Calculations with rev-vdW-DF2 in Quantum ESPRESSO determine the biaxial strain in the (0001) plane at which the volume per atom of Zr2PtS6 (P-31m) comes to 21.889 Å³, within 0.050 Å³. The available settings are limited to -1, 0, +1 and +2 %.

The run at 0 % comes first and gives 21.752 Å³.

So far the value was too low. The next setting, +1 %, lies on the side indicated by the fact that stretching a crystal usually gives it more volume. Its result was 22.024 Å³. Settings 0 % and +1 % are next to each other and their results enclose the target of 21.889 Å³. Neither is close enough. The closer of the two is +1 %, at 22.024 Å³. On a straight line between them, the target lies near +0.5 %.